## Tuning the minimum direct gap of CdTe (wurtzite) by pressure

The aim is to determine at which pressure the minimum direct gap of CdTe (wurtzite) reaches 1.588 eV, within 0.020 eV. This is addressed with calculations at the r2SCAN level in GPAW. Calculations are available only at 0, 1.5, 3, 4.5 and 6 GPa.

The search begins at 0 GPa, where the result is 1.226 eV. A value that is too low at the very edge of the range leaves only one direction open. Accordingly, 3 GPa is tried next, with a result of 1.433 eV. The direction of the last step was correct, but its size was not sufficient. A run further on, at 6 GPa, yields 1.594 eV. This lies within the tolerance, and no further runs are required.